**How the biaxial strain in the (0001) plane is chosen to give AlIn2N3 (P3m1) a wanted band gap**

At which biaxial strain in the (0001) plane does the band gap of AlIn2N3 (P3m1) come to 0.35 eV, within 0.01 eV? This is found out here by a series of calculations with PBEsol+D3, carried out in SIESTA 5.4.2. It should be kept in mind that runs are possible at -2, -1, 0, +1 and +2 % and at no other settings.

At 0 %, the first run gives 0.39 eV. The result is too high, but with only one run it is not known which way the setting should be changed. A second run is therefore made at +2 %, and 0.45 eV is obtained. A linear estimate from the last two runs puts the target at about -1.3 %. Since the nearest setting that can be used is -1 %, the next run is made there. It gives 0.35 eV. The target is therefore met within the tolerance, and the search ends here after three runs.